At which pressure does the change in volume per atom of Ag (fcc) come to -4.99 %, within 0.20 %? This was determined from EAM calculations in LAMMPS. Apart from 1.5, 3, 4.5 and 6 GPa, no settings are accessible to the runs.

A first calculation was made at 1.5 GPa, giving -1.38 %. 3 GPa was taken next, giving -2.66 %. This follows because the first run, made at an extreme setting, was too high, so only settings on one side were left. From a straight line through the two most recent results, the target should be met near 5.7 GPa. The run was made at 6 GPa, the nearest possible setting, giving -4.97 %. That lies within the tolerance, and no further runs were needed.

For reference, the complete set of runs is given below, in the order in which they were performed.

| pressure (GPa) | change in volume (%) |
|---|---|
| 1.5 | -1.38 |
| 3 | -2.66 |
| 6 | -4.97 |